## Target change in volume per atom of Lu2Ge2O5 (P-3m1) and the corresponding pressure

We require the pressure that brings the change in volume per atom of Lu2Ge2O5 (P-3m1) to −21.5 % (tolerance 0.3 %). Runs were made with SevenNet 0.13.0 at the SevenNet-0 level. The settings that can be calculated are 3, 6, 9 and 12 GPa. Values in between cannot be run.

The initial run was made at 3 GPa and gave −16.5 %.

Because the first setting was at the edge of the range and its value was too high, the remaining settings all lie in one direction. 6 GPa follows and returns −19.2 %.

A straight line through the last two runs suggests 8.6 GPa. The nearest setting that can be used is 9 GPa, giving −21.3 %.

This meets the target of −21.5 % within tolerance. The search is complete after three runs.

The table below lists each run in turn, from first to last.

\begin{tabular}{lr}
\hline
pressure (GPa) & change in volume (\%) \\
\hline
3 & -16.5 \\
6 & -19.2 \\
9 & -21.3 \\
\hline
\end{tabular}